# Selection of a crystal by electron affinity from films that contain oxygen

Among 12 films that contain oxygen, one with an electron affinity of 4.32 eV, within 0.20 eV, was sought. Candidates were calculated one after another with PBE in Quantum ESPRESSO 7.5.

Each candidate's band gap, as obtained in earlier calculations, is given in the following table.

| candidate | crystal structure | film | band gap (eV) |
|---|---|---|---|
| NbBiO4(010) | P2/c | 11.5 Å | 2.579 |
| NbMnO4(100) | I-4m2 | 3.9 Å | 1.094 |
| Y2Si2O7(110) | C2/m | 10.8 Å | 4.243 |
| VAlO4(100) | I-4m2 | 5.5 Å | 0.816 |
| ZrSO(100) | P4/nmm | 19.9 Å | 1.098 |
| GeSnO4(100) | Cmmm | 13.1 Å | 0.674 |
| CaO(110) | rock salt | 5.1 Å | 1.369 |
| AlGaO3(10-11) | R-3 | 12.2 Å | 2.525 |
| SrTiO3(100) | I4/mcm | 5.6 Å | 3.095 |
| SrZrO3(001) | Pnma | 11.7 Å | 3.773 |
| Li2IrReO6(11-20) | R-3 | 5.1 Å | 0.403 |
| Zn3CdO4(11-20) | P3m1 | 5.0 Å | 1.304 |

For films that contain oxygen, earlier results indicated that the electron affinity was mostly smaller when the band gap was larger. Candidates were picked on that basis.

For AlGaO3(10-11), the first candidate, the result was 4.53 eV. Above target, so the search moved to a larger band gap: SrTiO3(100) (3.095 eV) gave 2.38 eV. A straight line through the last two results put the target at a band gap of about 2.581 eV. Of the remaining candidates, NbBiO4(010) came nearest (2.579 eV) and gave 4.43 eV. With this result inside the tolerance, the crystal was identified and no further candidates were examined. The search used three runs.